### Reaching a set lattice parameter c in ZrTi2VSi4 (Pmm2) by changing the pressure

The question is at which pressure the lattice parameter c of ZrTi2VSi4 (Pmm2) reaches 4.24 Å, within 0.08 Å. We answer it with PET-MAD-S 1.6 calculations in UPET. The settings we can actually compute are 0, 4, 8 and 16 GPa, and no others.

The first calculation is at 0 GPa, and it gives 4.62 Å.
The current value is too high, and pressure usually shortens the lattice parameters. So the next run uses 4 GPa. The result is 4.54 Å.
A linear estimate through the last two runs points to about 19.0 GPa. We run the nearest setting, 16 GPa, and obtain 4.06 Å.
From the last two runs, a straight line gives about 11.5 GPa. Closest available is 8 GPa, which gives 4.46 Å.
Between 8 GPa and 16 GPa, which are neighbours, the result passes through 4.24 Å. Still, neither run is within the tolerance. We report 16 GPa as the closest, at 4.06 Å. A straight line between the two points gives about 12.4 GPa for the target.